Which of the films that contain cadmium has the wanted surface energy

Among 14 films that contain cadmium, one is wanted with a surface energy of 0.492 J/m², give or take 0.020 J/m². The surface energy comes from MACE-MPA-0+D3(BJ) calculations in MACE 0.3.16, run for one candidate at a time.

The mean nearest-neighbour distance of each candidate comes from earlier calculations and is collected in the following table.

```
candidate	crystal structure	film	mean nearest-neighbour distance (Å)
InCdAgSe3(010)	Cm	8.5 Å	2.5883
ZnCdTe2(010)	Cm	6.6 Å	2.6725
Cd4HgTe5(100)	Imm2	9.4 Å	2.7955
Mg2CdSeS2(100)	Cmc2_1	18.5 Å	2.4545
Zn2CdSe3(10-10)	P6_3mc	10.6 Å	2.4689
Cs2CdF4(001)	I4/mmm	7.4 Å	2.5180
CaCdGeP2(11-20)	P6_3mc	7.9 Å	2.5276
MgCdSeS(11-20)	P3m1	8.3 Å	2.4657
CdBiS2Cl(001)	Pnma	6.3 Å	2.5840
Cd2P3I(001)	C2/c	11.1 Å	2.4811
La2CdSnO6(001)	P2_1/c	12.0 Å	2.1484
CdBiS2Br(100)	C2/m	19.9 Å	2.6343
CdSb(001)	Pbca	8.5 Å	2.8176
InCdSbS(11-20)	R3m	6.6 Å	2.5930
```

Earlier results for films that contain cadmium show that those with a larger mean nearest-neighbour distance mostly have a lower surface energy, which helps guide the choice. Starting with La2CdSnO6(001), the calculation gives 1.096 J/m². Since the result is above the target, a crystal with a larger mean nearest-neighbour distance comes next. InCdSbS(11-20), at 2.5930 Å, gives 0.498 J/m². So this is the crystal in question, and the search stops after two runs.